**Setting the shear strain between [001] and [110] to get the target minimum direct gap for AlP (zinc blende)**

The question was what shear strain between [001] and [110] brings the minimum direct gap of AlP (zinc blende) to 3.86 eV, give or take 0.01 eV. I searched for the answer with r2SCAN in GPAW. I can't choose the setting freely. The runs can be done at 0, +0.75, +1.5 and +2.25 % and at no other values.

Starting at 0 %, I got a value of 3.89 eV.

The value from my first run was too high, and that run had used the last setting available in that direction. That left one side only, so I tried +0.75 % and got 3.86 eV.

This meets the target of 3.86 eV within the tolerance, and I ended the search after two runs.